Candidates are calculated one after another until one has a density of states near the Fermi level of 1.08 states/eV per atom, within 0.04 states/eV per atom. The pool holds 12 crystals that contain molybdenum. The method is rev-vdW-DF2 in VASP 6.6.1. Relaxation of the structures was done separately, with PBEsol.

Already known for all candidates is the mean atomic mass. It appears in the table.

| candidate | mean atomic mass (u) |
|---|---|
| MoSi2 (I4/mmm) | 50.71 |
| MoB2 (R-3m) | 39.19 |
| Ir9Mo (P-6m2) | 182.59 |
| Nb7Mo (I4/mmm) | 93.29 |
| CrMoC2 (P-3m1) | 42.99 |
| MoN (NiAs type) | 54.98 |
| NiMoSi (half-Heusler) | 60.91 |
| MoC (NiAs type) | 53.98 |
| Rh9Mo (P-6m2) | 102.21 |
| Al6WMo (C2/m) | 55.21 |
| Al4Ni2Mo3 (C222) | 57.02 |
| WMo (Pmm2) | 139.90 |

For crystals that contain molybdenum, the mean atomic mass and the density of states near the Fermi level tend to rise together. A higher mean atomic mass usually means a higher density of states near the Fermi level. The search uses this pattern. For MoSi2, the first candidate, the density of states near the Fermi level is 0.08 states/eV per atom. The value is too low. The search moves to a higher mean atomic mass. For WMo, with 139.90 u, the result is 0.54 states/eV per atom. A result that is too low calls for a higher mean atomic mass. The candidate Ir9Mo has 182.59 u. It yields 1.07 states/eV per atom. The crystal matches the target within the tolerance. No further candidates are needed.